**Crystals of three elements and their band gaps: finding the one we needed**

The question was which of 12 crystals of three elements had a band gap of 4.298 eV, within 0.200 eV. We calculated the band gap one candidate at a time, with LDA in VASP 6.6.1.

The mean atomic mass of every candidate was already known and was listed as follows.

```
candidate             mean atomic mass (u)
Al2CdS4 (spinel)                      42.1
NaAsF4 (R-3m)                         29.0
Ta2Zn4O9 (P-3c1)                      51.2
ZnCd3Se4 (Cm)                         89.8
GeSnN2 (Ima2)                         54.8
In2AgAu2 (P3m1)                      146.3
LiAsO3 (R-3)                          26.0
Li8TiO6 (P6_3cm)                      13.3
TaNbRu6 (P4/mmm)                     110.0
PtSiC (half-Heusler)                  78.4
CsZn2Al2 (I4/mmm)                     63.5
MnFeGe2 (P6/mmm)                      64.0
```

The choice was guided by earlier results for crystals of three elements, where those with a higher mean atomic mass mostly had a smaller band gap.

We started with ZnCd3Se4, which gave 0.507 eV.

Since the result was below the target, we moved to a lower mean atomic mass and took Li8TiO6 (13.3 u), which gave 4.197 eV.

So this was the crystal we had been looking for.